### Which biaxial strain in the (11-20) plane gives Nb2Co7WMo3 (R3m) the density we want

Using PBEsol in the unnamed plane-wave code, we look for the biaxial strain in the (11-20) plane at which Nb2Co7WMo3 (R3m) reaches a density of 10.963 g/cm³, allowing 0.020 g/cm³ either way. Runs can only be done at the following settings: -0.75, 0, +0.75 and +1.5 %.

We start at 0 % and get 10.855 g/cm³. So far the result is too low. The physics helps here: stretching a crystal usually lowers its density. Following that, we go to -0.75 %, which gives 10.958 g/cm³. That lands within the tolerance, so we are done after two runs.